Picking a crystal from crystals of space group Pm by its formation energy

Which of 9 crystals of space group Pm had a formation energy of -1.16 eV/atom, within 0.03 eV/atom? To find out, we calculated the formation energy of one candidate at a time, using PBEsol in the unnamed code. The volume per atom of each candidate was already known from earlier calculations. We listed these values in the table below.

```
candidate	volume per atom (Å³)
Al5Ga3N8	10.8
Hf2TiMoO8	10.8
Al2In2As3P	24.6
PdPtSiGe	15.4
CrAg6GeS8	21.1
Ta3PdSi4	15.0
Ta3NiSi4	14.4
Ni2PdPtGe4	14.6
Ta3PtSi4	15.1
```

From earlier results we knew that, for crystals of space group Pm, the formation energy mostly rose with the volume per atom. So when we needed a higher formation energy, we looked at candidates with a larger volume per atom.

The first candidate was PdPtSiGe, and its formation energy came out as -0.61 eV/atom. Since the value was too high, the next candidate needed a smaller volume per atom. We took Al5Ga3N8 (10.8 Å³), which gave -1.14 eV/atom. Since this matched the target of -1.16 eV/atom closely enough, we had found the crystal we wanted.